**A search among films with (11-20) faces for a chosen surface energy**

Calculations with PBE in the unnamed code were made, one candidate at a time, to find which of 12 films with (11-20) faces reached a surface energy of 0.504 J/m², within 0.100 J/m².

Values of the mean nearest-neighbour distance for all candidates came from earlier calculations and are shown below.

| candidate | crystal structure | film | mean nearest-neighbour distance (Å) |
|---|---|---|---|
| Ga5AsP4(11-20) | R3m | 5.9 Å | 2.3738 |
| CaGa2(11-20) | P6_3/mmc | 9.0 Å | 2.7907 |
| Hf3NbC4(11-20) | R-3m | 8.1 Å | 2.2055 |
| VSi3C4(11-20) | P3m1 | 4.7 Å | 1.8315 |
| Ta6C2N(11-20) | P312 | 5.4 Å | 2.0931 |
| Cs2O(11-20) | R-3m | 10.7 Å | 2.7055 |
| AlGa2In2Sb5(11-20) | R3m | 9.0 Å | 2.7323 |
| CdHgSeS(11-20) | P3m1 | 4.3 Å | 2.5143 |
| CoCu(11-20) | WC type | 5.0 Å | 2.3842 |
| Al2Ga2SbAs3(11-20) | R3m | 4.1 Å | 2.4518 |
| HfTi3CN3(11-20) | R3m | 4.6 Å | 2.0688 |
| CaIF(11-20) | P6_3/mmc | 8.3 Å | 2.4694 |

In selecting candidates, I relied on the trend found earlier for films with (11-20) faces: those with a larger mean nearest-neighbour distance mostly showed a lower surface energy.

1. The first candidate was Cs2O(11-20), whose surface energy came out as 0.149 J/m².
2. The value fell short of the target, and CaIF(11-20), whose mean nearest-neighbour distance of 2.4694 Å was smaller, was calculated next. It gave 0.128 J/m².
3. Contrary to the rule of thumb, CaIF(11-20) moved the result away from the target. The mean nearest-neighbour distance evidently did not decide the outcome on its own, and the search went on. Since the result was too low, the next candidate was chosen with a smaller mean nearest-neighbour distance. This was CoCu(11-20) (2.3842 Å), which gave 1.935 J/m².
4. Based on a linear estimate from the last two results, the target corresponded to a mean nearest-neighbour distance of about 2.4517 Å. Next came Al2Ga2SbAs3(11-20), the nearest remaining candidate (2.4518 Å), which gave 0.444 J/m².

This crystal therefore matched the target of 0.504 J/m², and the search was complete after four runs.